Which of 8 tin-doped crystals has a substitution energy of 1.11 eV, within 0.10 eV? The substitution energy is calculated with PET-OMat-S in UPET, one candidate at a time.

The following table shows the distance to the site's neighbours of each candidate. These values come from earlier calculations.

<table>
<tr><th>candidate</th><th>crystal structure</th><th>defect</th><th>mean distance to neighbours (Å)</th></tr>
<tr><td>Al3Ga3As4P2</td><td>P3m1</td><td>Sn-doped, cell of 36 atoms</td><td>2.610</td></tr>
<tr><td>HfH2</td><td>I4/mmm</td><td>Sn-doped, cell of 48 atoms</td><td>2.412</td></tr>
<tr><td>LiBeAs</td><td>P4/nmm</td><td>Sn-doped, cell of 24 atoms</td><td>2.527</td></tr>
<tr><td>GaIn2Te3</td><td>P-3m1</td><td>Sn-doped, cell of 24 atoms</td><td>3.140</td></tr>
<tr><td>Al3SbAs2</td><td>I-4m2</td><td>Sn-doped, cell of 30 atoms</td><td>2.631</td></tr>
<tr><td>Al2Ga2InAs5</td><td>R3m</td><td>Sn-doped, cell of 30 atoms</td><td>2.660</td></tr>
<tr><td>Al3GaO6</td><td>R3</td><td>Sn-doped, cell of 40 atoms</td><td>2.074</td></tr>
<tr><td>HfWN2</td><td>P-6m2</td><td>Sn-doped, cell of 36 atoms</td><td>2.374</td></tr>
</table>

Earlier results for tin-doped crystals show a pattern. Those with a larger distance to the site's neighbours mostly have a lower substitution energy. That helps steer the search. The search opens with Sn-doped HfWN2. Its substitution energy is 3.66 eV. The result is too high. The next pick is Sn-doped Al2Ga2InAs5, with a larger distance to the site's neighbours of 2.660 Å. It returns 1.17 eV. The result falls within the tolerance. This is the crystal the search set out to find.